Problem: 16 point defects in crystals that contain aluminium are candidates for a substitution energy of 5.878 eV, within 0.200 eV. We calculate them one by one with PBEsol in VASP 6.6.1.

Below, change in volume per atom for each candidate, taken from earlier calculations.

| candidate | crystal structure | defect | change in volume (%) |
|---|---|---|---|
| Al5Ni2 | R-3m | Si-doped, cell of 28 atoms | -0.61 |
| AlGaAg2O4 | P-3m1 | Si-doped, cell of 32 atoms | -0.63 |
| AlBiO3 | R3c | Ti-doped, cell of 40 atoms | 1.50 |
| GaAlN2 | Cm | Cd-doped, cell of 36 atoms | 2.48 |
| Al2Ga3As2P3 | R3m | Zn-doped, cell of 30 atoms | -0.32 |
| TaAlO4 | Cmmm | Ti-doped, cell of 24 atoms | -1.31 |
| NbAl6W | Cmmm | Zn-doped, cell of 32 atoms | -0.33 |
| AlGa3PN3 | P3m1 | S-doped, cell of 32 atoms | 4.62 |
| YAl2 | cubic Laves | Si-doped, cell of 24 atoms | -1.07 |
| Al2CdSe4 | I-4 | Au-doped, cell of 35 atoms | -0.59 |
| Al5Cu | Cmmm | Co-doped, cell of 36 atoms | -0.89 |
| Al2Cu | P-3m1 | Ag-doped, +2% biaxial strain in the (0001) plane, cell of 27 atoms | 0.82 |
| Al2SbAs | P-4m2 | Te-doped, cell of 32 atoms | 1.43 |
| LiAlO2 | R-3m | F-doped, −0.75% biaxial strain in the (0001) plane, cell of 28 atoms | 2.69 |
| ScAlGaInO6 | R3 | Mg-doped, cell of 40 atoms | -0.96 |
| ZrAlNi | P-62m | Sc-doped, cell of 27 atoms | -0.11 |

Use the trend found earlier for point defects in crystals that contain aluminium: a larger change in volume per atom mostly means a higher substitution energy.

The search begins with Au-doped Al2CdSe4, giving 2.018 eV.

The result is below the target, so we move to a larger change in volume per atom and take Cd-doped GaAlN2, at 2.48 %. Result: 5.788 eV.

This crystal meets the tolerance and ends the search.